Among 11 crystals that contain oxygen, we looked for one with an exciton binding energy of 0.564 eV, within 0.030 eV. The exciton binding energy was calculated with G0W0+BSE in VASP, candidate by candidate. The geometries came from an earlier relaxation with PBEsol.

Earlier calculations gave the refractive index at 589 nm with excitons of each candidate. The table lists them.

```
candidate,structure,"refractive index at 589 nm, with excitons"
Y2O3,P-3m1,2.052
Na2AlH4ClO4,P4/nmm,1.564
Na2InH4ClO4,P4/nmm,1.640
TiSi3O8,Cmmm,1.999
Na2BH4ClO4,P4/nmm,1.575
Ba2ZrTiO6,Fm-3m,2.328
ScCrO3,R3c,2.137
MgO,rock salt,1.737
Na2GaH4ClO4,P4/nmm,1.598
LiAlO2,R-3m,1.735
ScNbO4,Cmmm,2.381
```

We relied on a trend seen in crystals that contain oxygen. Where the refractive index at 589 nm with excitons was higher, the exciton binding energy was mostly smaller. The next candidate was picked on that basis.

1. First came MgO. Its exciton binding energy was 0.602 eV.
2. Too high. The next candidate needed a higher refractive index at 589 nm with excitons. TiSi3O8 had 1.999 and gave 0.764 eV.
3. The value for TiSi3O8 went the wrong way. Refractive index at 589 nm with excitons did not explain everything. We kept searching. Since the target has been exceeded, ScCrO3 is chosen for its higher refractive index at 589 nm with excitons of 2.137, and it gives 2.247 eV.
4. The result for ScCrO3 moved away from the target. This went against the rule of thumb. So refractive index at 589 nm with excitons was not all that counted. The search went on. To lower the result, we choose ScNbO4, whose refractive index at 589 nm with excitons of 2.381 is higher. The calculation gives 0.583 eV.

This crystal met the target of 0.564 eV. The search ended.